# Finding the pressure that gives Ba2CdWO6 (Fm-3m) a target band gap

Here I determine, with LDA calculations in PySCF, the pressure at which Ba2CdWO6 (Fm-3m) has a band gap of 3.28 eV within 0.01 eV. The calculations start from structures previously relaxed with PBEsol. The available settings are 0, 3, 6 and 12 GPa, and I have no runs between them.

The run at 0 GPa comes first and gives 3.32 eV.

At the extreme setting used first, the computed value is too high. The remaining settings lie on a single side, and 6 GPa is taken next. It gives 3.24 eV.

Drawing a straight line through the last two results, I expect the target at about 3.0 GPa. At 3 GPa, the nearest setting, I get 3.28 eV.

That is close enough to the target of 3.28 eV, and the search ends here.